## A target Debye temperature among crystals of space group R-3m

One at a time, 11 crystals of space group R-3m are calculated with r2SCAN in VASP until one gives a Debye temperature of 182.34 K within 20.00 K.

Earlier calculations give the mean nearest-neighbour distance of each candidate, as listed below.

| candidate | mean nearest-neighbour distance (Å) |
|---|---|
| YHg | 3.1232 |
| Sc3InN4 | 2.2633 |
| Cd2SeS | 2.7738 |
| Cs4TeS | 3.6049 |
| YSc2InN4 | 2.3016 |
| CdSnAs2 | 2.8278 |
| YSc2AlN4 | 2.2301 |
| Ta2WB6 | 1.9573 |
| ZrAl2B6 | 1.9854 |
| GaCuO2 | 1.8898 |
| LaTlSe2 | 3.1111 |

The choice of candidates relies on a trend from earlier results for crystals of space group R-3m: a larger mean nearest-neighbour distance mostly goes with a lower Debye temperature.

First in line is CdSnAs2, with a Debye temperature of 244.15 K.

Next is YHg, whose mean nearest-neighbour distance of 3.1232 Å is larger. Its result is 186.00 K.

The result matches the target of 182.34 K, so this crystal is the one sought.